### Search over isotropic strain for the volume per atom of BeTe (zinc blende)

The question is which isotropic strain brings the volume per atom of BeTe (zinc blende) to 24.82 Å³, within 0.10 Å³. It is answered with PBE in the unnamed code. Values are available at -3, -2.5, -1.5, -1, 0, +0.5, +1, +2, +2.5 and +3 %. Other settings have no entries.

First run: at +1 %, 23.40 Å³. So far the result is too low. We know that a stretched lattice has more volume per atom. This points to +3 %, which gives 24.81 Å³. This matches the target of 24.82 Å³ within the tolerance. The search stops after two runs.